We searched for the biaxial strain in the (001) plane that brings the mean nearest-neighbour distance of Cd5Se4S (R3m) to 2.6335 Å within 0.0010 Å, using rSCAN in VASP. No setting other than 0, +1, +2 and +3 % can be run.

The run at 0 % comes first and gives 2.6221 Å. The value so far is too low. Since stretching a crystal usually moves its atoms apart, the next setting is +1 %, which gives 2.6330 Å. The target, 2.6335 Å, is met within tolerance, and the search ends.